Minimum direct gap among films that contain nitrogen

The candidates are 13 films that contain nitrogen. The goal is a minimum direct gap of 1.540 eV, within 0.100 eV. We calculate the minimum direct gap of one candidate after another, with PBEsol in the unnamed plane-wave code. We already have the mean nearest-neighbour distance of each candidate from earlier calculations. They are listed below.

| candidate | crystal structure | film | mean nearest-neighbour distance (Å) |
|---|---|---|---|
| YSc2InN4(100) | I-4m2 | 4.6 Å | 2.1660 |
| Hf2CN4(10-11) | P-3m1 | 14.2 Å | 1.7099 |
| SrN6(010) | Fddd | 11.5 Å | 1.3804 |
| Si2N2O(110) | Cmc2_1 | 14.1 Å | 1.6590 |
| In5As3N2(11-20) | R3m | 4.0 Å | 2.2755 |
| In5P3N2(11-20) | R3m | 3.9 Å | 2.2332 |
| ScAlGaN3(11-20) | P3m1 | 9.7 Å | 1.9057 |
| Al3InN4(11-20) | P3m1 | 8.0 Å | 1.8786 |
| AcN(10-10) | wurtzite | 7.3 Å | 2.3657 |
| Mg2TaN3(010) | C2/m | 13.9 Å | 2.0750 |
| MgSiN2(11-20) | P3m1 | 9.3 Å | 1.7673 |
| SiGeN2O(001) | P2_1 | 19.2 Å | 1.6991 |
| ScAlN2(010) | Pna2_1 | 13.7 Å | 1.9093 |

Earlier results for films that contain nitrogen help here. In these, the minimum direct gap is mostly smaller when the mean nearest-neighbour distance is larger.

1. The calculation for SrN6(010) comes first. It gives a minimum direct gap of 3.560 eV.
2. The result is above the target. We pick a crystal with a larger mean nearest-neighbour distance. This is ScAlN2(010), at 1.9093 Å. It gives 2.377 eV.
3. Draw a straight line through the last two results. It meets the target at a mean nearest-neighbour distance of about 2.2835 Å. So we try In5As3N2(11-20), whose mean nearest-neighbour distance is 2.2755 Å. It gives 1.404 eV.
4. Linear estimate for the mean nearest-neighbour distance: about 2.2243 Å. Nearest remaining candidate: In5P3N2(11-20), with 2.2332 Å. Result: 1.595 eV.

This crystal fits. The search stops here.